Calculations with PBE in VASP are made, candidate by candidate, to find which of 13 crystals of space group Pm-3m that contain sulfur reaches a Young's modulus of 148 GPa within 4 GPa.

Values of mean nearest-neighbour distance from earlier calculations are available for all candidates. They are given below.

```
candidate  mean nearest-neighbour distance (Å)
La4Se3S                                  3.025
Zn4Se3S                                  2.654
BaSr3S4                                  3.089
Ca3SnS                                   2.877
Cd4SeS3                                  2.783
Na8S3O                                   2.655
Y4P3S                                    2.815
Ca4SO3                                   2.560
CaSn3S4                                  2.905
Ba4Se3S                                  3.302
BaCd3S4                                  2.914
BaCa3S                                   3.142
Pb4SeS3                                  3.034
```

A trend is known from earlier results for crystals of space group Pm-3m that contain sulfur: a larger mean nearest-neighbour distance mostly goes with a lower Young's modulus. It is applied here to guide the choice. For BaSr3S4, the first candidate, a Young's modulus of 74 GPa is obtained. As the last value lies below the target, Zn4Se3S, with a smaller mean nearest-neighbour distance of 2.654 Å, follows. It yields 90 GPa. A smaller mean nearest-neighbour distance is sought because the last value is too low. The candidate Ca4SO3 (2.560 Å) is taken and gives 144 GPa. This result is close enough to 148 GPa, and the crystal is taken as the one sought. In total, three runs were made.